**Finding the share of Ge replaced by Si that gives GeSnO4 (I4_1md) the mean nearest-neighbour distance we want**

The question here is at which share of Ge replaced by Si the mean nearest-neighbour distance of GeSnO4 (I4_1md) reaches 1.856 Å, within 0.005 Å. We'll answer it with MACE-MPA-0+D3(BJ) calculations in MACE. The runs are limited to 0, 25, 50, 75 and 100 %, with nothing in between.

At 100 %, the result is 1.814 Å. Too low on the first try, and that was at the end of the range, so there is nothing further in that direction. We go to 75 %, which comes out at 1.841 Å. From a straight line through the last two runs, the target should be around 61 %. We run at 50 %, the nearest available setting, and get 1.868 Å. The target of 1.856 Å lies between the results for 50 % and 75 %, which are neighbouring settings, but neither one is within the tolerance. The closer of the two is 50 %, at 1.868 Å. A straight line between the two results would hit the target at about 61 %.

Here is the whole sequence of runs, first to last.

| share replaced (%) | mean nearest-neighbour distance (Å) |
|---|---|
| 100 | 1.814 |
| 75 | 1.841 |
| 50 | 1.868 |